The pressure at which the volume per atom of TaNbC2 (P-6m2) reaches 10.584 Å³, within 0.030 Å³, is determined from PET-OMAD-S calculations performed with UPET. Runs could be performed at 0, 5, 10 and 20 GPa only.

The search is started at 0 GPa, where 10.916 Å³ is obtained. The current value was too high. Given that pressure lowers the volume per atom, a run at 5 GPa was carried out, and 10.742 Å³ was found. From a straight line through the two most recent results, the target is expected at about 9.5 GPa. At 10 GPa, the nearest available setting, 10.578 Å³ is obtained. The tolerance is therefore satisfied, and the search was completed after three runs.